To see where the birefringence of MgCO3 (R-3c) comes to -0.2012 within 0.0009, I varied the biaxial strain in the (0001) plane and calculated each case with PBE in VASP 6.6.1. Any run I do has to be at one of 0, +1, +2 and +3 %, as no other settings are possible.

At 0 %, the first result was -0.1944.
The value from my first run was too high, and that run had used the last setting available in that direction. That left one side only, so I tried +2 % and got -0.2032.
The results at 0 % and +2 % enclose the target, and a run at +1 % between them gave -0.1988.
I ended without a setting that works. +1 % and +2 % are adjacent settings whose results bracket -0.2012, yet both miss the tolerance. +2 % comes closest at -0.2032, and interpolating linearly puts the target near +1.5 %.